The target was a mean nearest-neighbour distance of 2.0115 Å, within 0.0020 Å, for V5CN4 (R-3m), to be reached by choosing the biaxial strain in the (11-20) plane. The calculations were done with PBEsol in the unnamed plane-wave code. No runs were possible at settings other than -2, -1, 0, +1 and +2 %.

The first run, at 0 %, gave 2.0304 Å.

At this point the result was too high. It is known that stretching a crystal usually moves its atoms apart, so the search moved to -1 %. This gave 2.0122 Å.

Since this lay within the tolerance, the search was complete.